For LaIrSi3 (I4mm), we look for the biaxial strain in the (110) plane at which the density comes to 7.65 g/cm³ within 0.01 g/cm³. All runs use r2SCAN and are done in the unnamed code. Runs can be done at -2.25, -1.5, -0.75 and 0 %, but not at any setting in between or beyond.

At -2.25 %, the first result is 7.81 g/cm³. The value we have is too high, and we know that stretching a crystal usually lowers its density. That points us to -1.5 %. This run gives 7.74 g/cm³.

From a straight line through the two latest results, the target should be reached at about -0.54 %. Running at -0.75 %, the nearest option, gives 7.67 g/cm³. The last step went the right way but not far enough, so the next run is at 0 %, further on. It gives 7.60 g/cm³. The search ends without a match. The neighbouring settings -0.75 % and 0 % give results on either side of 7.65 g/cm³, and neither falls within the tolerance. Closest is -0.75 %, at 7.67 g/cm³. Drawing a straight line between them puts the target at roughly -0.54 %.